Matching a desired maximum zone-centre phonon frequency without LO shift across crystals of space group P6/mmm

The aim was to identify, among 9 crystals of space group P6/mmm, a crystal whose maximum zone-centre phonon frequency without LO shift is 398.1 cm⁻¹ to within 3.0 cm⁻¹, with each candidate calculated in turn by r2SCAN in GPAW.

The following table collects the mean nearest-neighbour distances of the candidates, which are known from earlier calculations.

| candidate | mean nearest-neighbour distance (Å) |
|---|---|
| LaAg2 | 2.9610 |
| Zn2Cd | 2.6727 |
| LiAu2 | 2.7366 |
| SrGa2 | 2.8194 |
| Li2Ag | 2.6596 |
| LiAg2 | 2.7270 |
| IrPb | 2.8053 |
| LaCu2 | 2.7106 |
| LaAu2 | 2.9456 |

Earlier results for crystals of space group P6/mmm show that those with a larger mean nearest-neighbour distance mostly have a lower maximum zone-centre phonon frequency without LO shift. This guides the choice among the candidates. The first candidate is Zn2Cd, with a calculated maximum zone-centre phonon frequency without LO shift of 187.4 cm⁻¹. The value lies below the target, and the next candidate, Li2Ag, has a smaller mean nearest-neighbour distance of 2.6596 Å. It yields 397.4 cm⁻¹. With this result, the search has found the crystal it was looking for, after two runs.